Runs with PET-OMAD-S in UPET 0.3.1 determine the pressure at which CsF (rock salt) has a Poisson's ratio of 0.324, within 0.002. Runs are possible at 0, 1, 2 and 3 GPa only.

At 3 GPa, the first calculation gives 0.357. The first result, from a setting at the end of the range, lies above the target. The remaining settings all lie on one side, and the search picks 2 GPa from them. This run returns 0.343. A straight line through the last two runs reaches the target at about 0.6 GPa. The nearest available setting is 1 GPa, and it gives 0.323. This lies within the tolerance, so the search stops here.